Calculations with PBEsol in VASP locate the biaxial strain in the (0001) plane that brings the density of TaNb2CN2 (P3m1) to 10.134 g/cm³, within 0.010 g/cm³. The runs are restricted to 0, +0.5, +1 and +1.5 %.

Run one, at 0 %, gives 10.388 g/cm³. The result is too high, and because stretching a crystal usually lowers its density, the correction points toward +1 %. The run there gives 10.216 g/cm³. By a straight line through the two latest runs, the target lies at about +1.48 %, so +1.5 % is next, giving 10.132 g/cm³. This meets the target within the tolerance and concludes the search.